Which of 11 crystals that contain potassium has a Debye temperature of 147.93 K, within 10.00 K? To find out, we calculate the Debye temperature with PBEsol in Quantum ESPRESSO 7.5 for one candidate after another.

Earlier calculations give the mean nearest-neighbour distance for every candidate, as shown in the following table.

| candidate | mean nearest-neighbour distance (Å) |
|---|---|
| KHF2 (I4/mcm) | 1.54 |
| KNaPdH4 (I-4m2) | 1.94 |
| KLaHf2O6 (P4/mmm) | 2.20 |
| K3SF (Pm-3m) | 2.70 |
| KNaSe (half-Heusler) | 3.14 |
| CsK3Br4 (Pm-3m) | 3.38 |
| KHgAs3O6 (R3) | 1.89 |
| KNa3O2 (Pn-3m) | 2.51 |
| Cs5KTe2H2 (I4/mmm) | 3.04 |
| KZnF3 (cubic perovskite) | 2.19 |
| KNaCl2 (P4/mmm) | 2.99 |

Earlier results for crystals that contain potassium show that those with a larger mean nearest-neighbour distance mostly have a lower Debye temperature. This guides the choice of the next candidate.

For the first candidate, KNaPdH4, the Debye temperature comes out as 235.93 K. The result lies above the target, so the search moves to a larger mean nearest-neighbour distance. KNa3O2, at 2.51 Å, gives 323.43 K. This did not go as the rule of thumb suggested: KNa3O2 is further from the target. The mean nearest-neighbour distance is only part of the picture, so we continue. Since the result exceeds the target, the next choice is CsK3Br4, whose mean nearest-neighbour distance of 3.38 Å is larger. It yields 150.14 K. That matches the target of 147.93 K, so this crystal is the one sought.